Aim of these runs: find the share of S replaced by P at which the density of states near the Fermi level of LaS (rock salt) comes to 0.417 states/eV per atom within 0.020 states/eV per atom. Method: PBE, program: Quantum ESPRESSO. My calculations are restricted to 0, 25, 50 and 75 %, so the answer has to come from those runs.

First run at 50 %: 0.376 states/eV per atom. That is too low, and one run does not tell me which way to move, so I try 75 % next. It gives 0.258 states/eV per atom. Wrong direction. Next run at 25 %, on the other side: 0.463 states/eV per atom. No setting reaches 0.417 states/eV per atom within the tolerance. The neighbouring settings 25 % and 50 % give results on either side of it, but neither is close enough. The closest is 50 %, at 0.376 states/eV per atom. A straight line between the two results reaches 0.417 states/eV per atom at about 38 %.